# The maximum zone-centre phonon frequency without LO shift of crystals of space group I-42m and the search for a wanted value

Which of 11 crystals of space group I-42m has a maximum zone-centre phonon frequency without LO shift of 751 cm⁻¹, within 20 cm⁻¹? To answer this, MACE-MPA-0 calculations are run in MACE on one candidate after another. For each candidate, the mean nearest-neighbour distance is already known from earlier calculations. These values are listed below.

\begin{tabular}{lr}
\hline
candidate & mean nearest-neighbour distance (Å) \\
\hline
BaRu2PbO6 & 2.155 \\
Cu2HgSiSe4 & 2.410 \\
SrCaHf2O6 & 2.176 \\
CaTi2PbO6 & 2.096 \\
ZnBePb2As4 & 2.427 \\
Mg2ScCuS4 & 2.402 \\
GaCu2BS4 & 2.088 \\
ScAl2BiO6 & 1.985 \\
LaGa2FeO6 & 2.039 \\
SrCaTi2O6 & 2.085 \\
SrCaZr2O6 & 2.202 \\
\hline
\end{tabular}

For crystals of space group I-42m, it is known from earlier results that the mean nearest-neighbour distance and the maximum zone-centre phonon frequency without LO shift mostly move in opposite directions: those with a larger mean nearest-neighbour distance tend to have a lower maximum zone-centre phonon frequency without LO shift. This served as a guide in choosing.

The first candidate is Cu2HgSiSe4, and its maximum zone-centre phonon frequency without LO shift comes out as 365 cm⁻¹. The value falls short of the target, and the search therefore moves to a smaller mean nearest-neighbour distance. For GaCu2BS4, with a mean nearest-neighbour distance of 2.088 Å, the result is 539 cm⁻¹. Since the result lies below the target, the next candidate should have a smaller mean nearest-neighbour distance. This is ScAl2BiO6, with 1.985 Å, and its calculation gives 751 cm⁻¹. This crystal is therefore the one that was sought, found after three runs.